### Which of the crystals of space group R3m has the wanted effective hole mass

The task is to pick from 13 crystals of space group R3m one whose effective hole mass is 1.1 mₑ, to within 0.1 mₑ. I run PBEsol calculations in VASP for one candidate after another.

For each candidate I already know the band gap from earlier calculations:

| candidate | band gap (eV) |
|---|---|
| NbAu3Te3Se | 0.82 |
| BeCd4Te5 | 0.88 |
| Lu3AsSe3 | 0.50 |
| Ba3TaNbO8 | 4.45 |
| Zn3Ga2O6 | 0.94 |
| TlNO3 | 2.98 |
| Zn3Cd2Te5 | 0.76 |
| AlGa4As5 | 0.60 |
| LaInTeO | 0.82 |
| CsRbLiInCl6 | 3.34 |
| Zn3PbS4 | 0.65 |
| NaAgBrCl | 2.11 |
| YVNi2Sn2 | 0.36 |

I choose using a trend from earlier results for crystals of space group R3m: where the band gap is larger, the effective hole mass is mostly larger as well. The first candidate is AlGa4As5. Its effective hole mass is 0.1 mₑ. To bring the value up I need a larger band gap, so I calculate NaAgBrCl (2.11 eV) and find 1.1 mₑ. This crystal meets the requirement, and the search ends.